**Screening crystals that contain sulfur by band gap**

Which of 10 crystals that contain sulfur comes to a band gap of 3.1 eV, give or take 0.1 eV? To find out, r2SCAN+D4 calculations in the unnamed plane-wave code are run for one candidate at a time.

For each candidate, the table gives the mean atomic mass, which is known in advance.

```
candidate,mean atomic mass (u)
PbS (rock salt),119.6
SiS2 (I-42d),30.7
SiS2 (Ibam),30.7
ZnS (zinc blende),48.7
Li2S (antifluorite),15.3
Na2S (antifluorite),26.0
BeSO4 (I-4),17.5
PbS (Cmcm),119.6
CuInS2 (chalcopyrite),60.6
Cu2ZnSnS4 (I-42m),54.9
```

Among crystals that contain sulfur, a higher mean atomic mass has generally gone together with a smaller band gap in earlier results, which helps to decide which candidate to try. The calculation for BeSO4, the first candidate, yields a band gap of 8.0 eV. To bring the result down, a crystal with a higher mean atomic mass is needed, and PbS (rock salt), with a mean atomic mass of 119.6 u, gives 0.6 eV. To bring the result up, a crystal with a lower mean atomic mass is needed, and CuInS2, with a mean atomic mass of 60.6 u, gives 0.4 eV. For CuInS2 the result departed from the target against expectation, showing that the mean atomic mass is only part of the picture. The search carries on from here. Since the result lies below the target, the next candidate should have a lower mean atomic mass. The crystal Na2S, with 26.0 u, gives 3.1 eV. The value is close enough to the target of 3.1 eV, so the search ends with this crystal.